We looked for the biaxial strain in the (0001) plane that brings the strain normal to the plane of NiPd (R-3m) to −0.9 % (tolerance 0.2 %), calculating with MEAM in LAMMPS 22 Jul 2025. We can carry out calculations at -2, -1, +1 and +2 %, and at no other settings.

A first calculation at +2 % yields −1.7 %. The value so far is too low. Since a crystal that is stretched in a plane usually gets thinner across it, the next run uses −1 %, which gives 0.8 %. Linearly, the target should lie near +1.0 %. The closest setting available is +1 %, and it gives −0.8 %. This is close enough to −0.9 %, and the search ends after three runs.